**Matching a wanted mean nearest-neighbour distance within a set of crystals of three elements**

Among 11 crystals of three elements, one with a mean nearest-neighbour distance of 2.407 Å, within 0.030 Å, is sought. Calculations with PBE+D3(BJ) in VASP are run one candidate at a time. The mean atomic mass is known for all candidates. It is listed below.

```
candidate,structure,mean atomic mass (u)
In8Se3S,P3m1,99
ScNbSe4,P-6m2,76
ZrHfSe4,C2/m,98
Sc2SeS2,P-3m1,47
BiSeI,Pnma,138
NbMo3S8,P-6m2,53
VSn2S6,C2/m,53
CrMoO6,Pm,30
TaSeS,R3m,97
Ta2PdSe6,C2/m,105
AlBAs2,P-3m1,47
```

For crystals of three elements, earlier results link the mean atomic mass and the mean nearest-neighbour distance. A higher mean atomic mass mostly means a larger mean nearest-neighbour distance. The choice of candidates follows this rule. The first candidate is BiSeI. Its mean nearest-neighbour distance comes out at 2.918 Å. Since the value is too high, we move to a lower mean atomic mass. The candidate is TaSeS (97 u), which gives 2.509 Å. The result is above the target. The next choice is NbMo3S8, with a lower mean atomic mass of 53 u. It gives 2.415 Å. This crystal meets the target. The search took three runs.